At which biaxial strain in the (0001) plane does the density of Sc3AlGa2N6 (P3m1) reach 4.058 g/cm³, within 0.008 g/cm³? MACE-MPA-0 calculations in MACE 0.3.16 answer this. Only -1.5, 0, +1.5 and +3 % are available as settings for the runs.

The first run, at 0 %, gives 4.136 g/cm³. The current result is too high. We use the fact that stretching a crystal usually lowers its density and choose +3 % as the next setting. This run gives 4.041 g/cm³. The target lies between the results at 0 % and +3 %, so we run at +1.5 %, between them. It gives 4.079 g/cm³. The target 4.058 g/cm³ lies between the results for +1.5 % and +3 %, which are neighbouring settings, but neither result falls within the tolerance. The closest is +3 %, with 4.041 g/cm³. A straight line between the two results reaches the target at about +2.3 %.